Tuning the in-plane stress of TiO2 (Pbca) through the biaxial strain in the (001) plane

To find the biaxial strain in the (001) plane at which TiO2 (Pbca) attains an in-plane stress of 2.1 GPa, within 0.4 GPa, we performed a series of Buckingham calculations with LAMMPS. Since runs are possible only at -1.5, -0.75, +0.75 and +1.5 %, the answer is restricted to these values.

The first calculation, at -0.75 %, gives -2.2 GPa. It is known that more stretching needs more tensile stress. As the current result was too low, this pointed to +0.75 % as the next setting, and the run there gave 2.1 GPa. This value lies within the tolerance, so the search was complete after two runs.